Determination of the biaxial strain in the (001) plane that gives Si3GeO8 (Cmmm) the required density

This section describes a search for the biaxial strain in the (001) plane that brings the density of Si3GeO8 (Cmmm) to 4.605 g/cm³, within 0.004 g/cm³. All runs use rigid-ion Morse in LAMMPS 22 Jul 2025. The set of admissible settings is restricted to -0.5, 0, +0.5 and +1 %.

The first run, at 0 %, gives 4.577 g/cm³. The present value is too low. As stretching a crystal usually lowers its density, the appropriate next setting is -0.5 %. The calculation at this setting gives 4.605 g/cm³. This is sufficiently close to 4.605 g/cm³, and the search concludes at this point.